Target: a mean nearest-neighbour distance of 2.0529 Å, give or take 0.0200 Å. Candidates: 11 crystals that contain boron. Method: LDA in SIESTA, one crystal per run. The table lists the known mean atomic mass of each candidate.

| candidate | mean atomic mass (u) |
|---|---|
| B2AsN (R3m) | 27.64 |
| InBC (P-6m2) | 45.88 |
| AlBAsN (P3m1) | 31.68 |
| FePdB2 (Pmc2_1) | 45.97 |
| YPt3B (Pm-3m) | 136.99 |
| BSe (P-3m1) | 44.89 |
| InBP2 (R3) | 46.89 |
| Sc2PbB2O7 (R32) | 35.89 |
| B3As2N (P3m1) | 32.71 |
| AlB2N3 (Imm2) | 15.10 |
| TlBAsP (R3m) | 80.27 |

The choice is guided by earlier results for crystals that contain boron, in which a higher mean atomic mass mostly meant a larger mean nearest-neighbour distance.

Sc2PbB2O7 first. Its mean nearest-neighbour distance is 1.5950 Å. The value falls short. A higher mean atomic mass should help, so TlBAsP, at 80.27 u. It gives 2.1459 Å. Above target. Next is InBP2, with a lower mean atomic mass of 46.89 u. Result: 2.0544 Å. That settles it. This crystal is the one looked for.